At which biaxial strain in the (0001) plane does the volume per atom of MgZnSe2 (R-3m) reach 20.22 Å³, within 0.04 Å³? We answer this with calculations using SevenNet-l3i5 in SevenNet 0.13.0. Runs are available at -1, 0, +1 and +2 % and at no other settings.

A first calculation at +2 % yields 20.71 Å³. A value that is too high can be corrected with some basic physics: stretching a crystal usually gives it more volume. So we move to +1 %. This gives 20.46 Å³. The straight line through our last two points crosses the target near 0.0 %. Running at 0 %, the closest setting, gives 20.21 Å³. We are now close enough to the target of 20.22 Å³, and the search is complete after three runs.